Which of 13 films that contain gallium has an ionisation energy of 7.156 eV, within 0.080 eV? To answer this, we calculate the ionisation energy with HSE06@PBE in GPAW, one candidate at a time. Before these calculations, the structures had been relaxed with another method, PBE.

Each candidate's band gap has been calculated before, and the values are summarised below.

```
candidate        crystal structure    film  band gap (eV)
Ga2InN3(010)                  Imm2  10.0 Å          1.767
AlGa2SbAs2(010)                 Cm   6.3 Å          0.808
GaAgSe2(110)                 I-42d   4.3 Å          3.083
AlGa2Sb3(100)                 Imm2   4.4 Å          1.679
AgGaS2(110)                  I-42d   4.1 Å          3.518
GaAlSb2(11-20)                 R3m  13.2 Å          1.174
Ga2CS(11-20)                   R3m   3.5 Å          2.336
Ga2O3(0001)                   R-3c   4.5 Å          3.895
Al2GaAs2P(010)                  Cm  10.0 Å          1.582
Al2Ga3AsP4(100)               Imm2   7.9 Å          2.018
GaAlAs2(11-20)                P3m1   8.1 Å          2.191
AlGaSbAs(010)                   Cm   4.2 Å          2.251
AlGa3As2P2(010)                 Cm   8.0 Å          1.861
```

The choice is guided by earlier results for films that contain gallium. In these, a larger band gap mostly comes with a higher ionisation energy.

The first candidate is GaAlSb2(11-20), with an ionisation energy of 4.931 eV. Below the target: a larger band gap is needed, and Ga2O3(0001), at 3.895 eV, gives 7.476 eV. Joining the last two results with a straight line points to a band gap near 3.553 eV. The closest remaining candidate is AgGaS2(110), at 3.518 eV, which yields 7.149 eV. With this result the search ends: this crystal is the one that was looked for.